Among 12 crystals that contain tin, we look for one with a minimum direct gap of 0.53 eV, within 0.05 eV, calculating each candidate separately with rVV10 in the unnamed plane-wave code.

Below, the formation energy of each candidate is given as found in earlier calculations.

| candidate | formation energy (eV/atom) |
|---|---|
| GeSnS4 (P-3m1) | −0.3705 |
| SnPbO2 (I-4m2) | −1.3530 |
| ZnSnO2 (P4mm) | −1.2568 |
| SnH22C16Br6N2F2 (P-1) | −0.3785 |
| SnPbO2 (Cmc2_1) | −1.2887 |
| Ge3Sn3Te3SeS2 (Cm) | −0.3221 |
| Sr2HfSnO6 (P4/mmm) | −2.9452 |
| GeSnBi4Te8 (P-1) | −0.2179 |
| ZrSnS4 (P-3m1) | −1.1000 |
| CdSnO2 (Cm) | −1.2015 |
| ZnSn3O4 (P4mm) | −1.3478 |
| CdSnO2 (P4/nmm) | −1.1559 |

Earlier results indicate that, for crystals that contain tin, the minimum direct gap is mostly smaller where the formation energy is higher. The choice of candidates follows this pattern.

Calculating GeSnS4 first gives a minimum direct gap of 0.93 eV.

Too high. A higher formation energy should help, so GeSnBi4Te8 (−0.2179 eV/atom) comes next and yields 0.41 eV.

The result lies below the target. The next candidate therefore has a lower formation energy: Ge3Sn3Te3SeS2, at −0.3221 eV/atom, which gives 0.52 eV.

This crystal is the one that was looked for, and the search ends here.